Biaxial strain in the (001) plane needed to reach a target density in Li2CuS2 (P-4m2)

The task is to find the biaxial strain in the (001) plane at which Li2CuS2 (P-4m2) has a density of 2.80 g/cm³, to within 0.01 g/cm³. The calculations use PBE in SIESTA. For this question, results exist at -3, -1.5, 0, +1.5 and +3 % only.

We begin at 0 %, where the calculation gives 2.71 g/cm³. The value so far is too low. Since stretching a crystal usually lowers its density, the next setting to try is -3 %, which gives 2.80 g/cm³. The value is within the tolerance, which completes the search after two runs.